### A target maximum zone-centre phonon frequency without LO shift among crystals with the rock-salt structure

Which of 9 crystals with the rock-salt structure has a maximum zone-centre phonon frequency without LO shift of 103.18 cm⁻¹, within 20.00 cm⁻¹? We calculated the maximum zone-centre phonon frequency without LO shift one candidate at a time with PW91 in GPAW.

Earlier calculations provide the volume per atom for the candidates, as summarised in the table.

| candidate | volume per atom (Å³) |
|---|---|
| MoC | 10.4 |
| PbSe | 29.8 |
| CeTe | 32.1 |
| BiTe | 34.2 |
| LaTe | 34.0 |
| LaS | 25.4 |
| TiC | 10.2 |
| NbC | 11.2 |
| LaSe | 28.4 |

Among crystals with the rock-salt structure, a larger volume per atom has mostly gone with a lower maximum zone-centre phonon frequency without LO shift in earlier results, and this guides which candidate to try.

For LaS, the first candidate, the maximum zone-centre phonon frequency without LO shift is 252.66 cm⁻¹. Since the result is too high, we chose LaTe, whose volume per atom is larger at 34.0 Å³, and obtained 146.31 cm⁻¹. The result exceeds the target, so the next choice was BiTe, with its larger volume per atom of 34.2 Å³. It gives 92.80 cm⁻¹. This is within the tolerance, so the crystal sought has been found after three runs.